The formation energy of crystals of space group R-3m that contain iridium: looking for a match

Here we ask which of 11 crystals of space group R-3m that contain iridium comes within 0.03 eV/atom of a formation energy of -0.32 eV/atom. Calculations with PBE in VASP are run for one candidate after another.

From earlier calculations, we already know the volume per atom of each candidate. The table below lists these values.

| candidate | volume per atom (Å³) |
|---|---|
| K6CrIrF12 | 17.92 |
| Ho2Mn15Ir2 | 13.61 |
| CoIrSi4 | 14.20 |
| Co2NiIr | 12.18 |
| Co3Ir | 12.14 |
| CuIr | 13.48 |
| Mn6IrGe4 | 13.68 |
| DyCo2Ir | 15.51 |
| CoPdIr2Si8 | 15.07 |
| Mn2HgIr4Ge | 15.03 |
| Al4Ni2IrRu | 12.97 |

Earlier results for crystals of space group R-3m that contain iridium show that those with a larger volume per atom mostly have a lower formation energy. We use this to guide the choice among the candidates. The first candidate is Mn2HgIr4Ge, and its formation energy comes out at 0.01 eV/atom. That is too high, so next we take a crystal with a larger volume per atom: DyCo2Ir, whose volume per atom is 15.51 Å³. It gives -0.31 eV/atom. This is the crystal that meets the target, found after two runs.